The aim is to find the pressure at which the volume per atom of LiAlO2 (R-3m) reaches 7.52 Å³, to within 0.02 Å³. The volume per atom is calculated with rigid-ion Morse in LAMMPS 22 Jul 2025. Calculations are available only at the following settings: 0, 3, 6 and 12 GPa.

The first setting tried is 3 GPa, and the value there is 7.82 Å³.
The next run uses 6 GPa and gives 7.71 Å³. This choice follows from the value so far being too high, since pressure lowers the volume per atom.
On a straight line through the two latest runs, the target falls at about 11.2 GPa. At 12 GPa, the nearest setting, the value is 7.51 Å³.
This value is acceptable, being within the tolerance, and the search concludes with three runs in all.

The following table gives each of these runs in turn, in the order in which they were carried out.

| pressure (GPa) | volume per atom (Å³) |
|---|---|
| 3 | 7.82 |
| 6 | 7.71 |
| 12 | 7.51 |